The lattice parameter c of ZnSe (wurtzite) should come to 6.5334 Å, give or take 0.0100 Å. We vary the share of Zn replaced by Mg and compute the lattice parameter c with PET-OMAD-S in UPET. Calculations exist for 0, 25, 50, 75 and 100 % and for no other settings.

A first calculation at 50 % returns 6.6796 Å. Above target. With only one run the direction is unclear, so we test 25 %, which gives 6.6247 Å.

Right direction, but too short. We continue to 0 % and get 6.5378 Å. The value is close enough. The search ends after three runs.

The runs appear below in the order in which they were done.

```json
[
  {"share replaced (%)": 50, "c (Å)": 6.6796},
  {"share replaced (%)": 25, "c (Å)": 6.6247},
  {"share replaced (%)": 0, "c (Å)": 6.5378}
]
```